Adjusting the strain along [100] under uniaxial stress to reach a required volume per atom of TaNbP4 (Cm)

The aim is to find the strain along [100] under uniaxial stress that brings the volume per atom of TaNbP4 (Cm) to 16.15 Å³, with a tolerance of 0.01 Å³. Runs were done with PBE in GPAW 26.7.0. Runs can only be performed at the following settings: -0.75, 0, +0.75 and +1.5 %.

A first calculation was made at 0 %, giving 16.08 Å³. The value so far is too low. Since stretching a crystal usually gives it more volume, the next run uses +0.75 %, which gives 16.15 Å³. The result is close enough to the target of 16.15 Å³, and two runs were needed in total.